This search aimed to find, among 9 crystals that contain aluminium, one whose elastic constant C33 came within 10 GPa of 68 GPa. Each candidate was calculated in turn with PBEsol using VASP.

The formation energy of each candidate was already known from earlier calculations and is listed below.

| candidate | formation energy (eV/atom) |
|---|---|
| TiAlIrRu (P4mm) | -0.901 |
| Ta2Al3Ni (R-3m) | -0.460 |
| AlGa3S6 (R3) | -0.700 |
| AlGaHgO4 (R3m) | -1.726 |
| Al2AgAuO4 (P-6m2) | -2.020 |
| Al2GaIn3Sb6 (P-4m2) | -0.076 |
| Al3BiSbAs (P3m1) | -0.099 |
| SrAl2Si2 (P-3m1) | -0.304 |
| Al5Mo (P6_322) | -0.241 |

Among crystals that contain aluminium, earlier results had shown that a higher formation energy was mostly accompanied by a lower elastic constant C33. I used this to choose the next candidate.

1. For the first candidate, Al3BiSbAs, the calculation gave an elastic constant C33 of 106 GPa.
2. The result was too high. A candidate with a higher formation energy was therefore chosen, Al2GaIn3Sb6 at -0.076 eV/atom, and it gave 69 GPa.

With this result the crystal being looked for had been found, after two runs.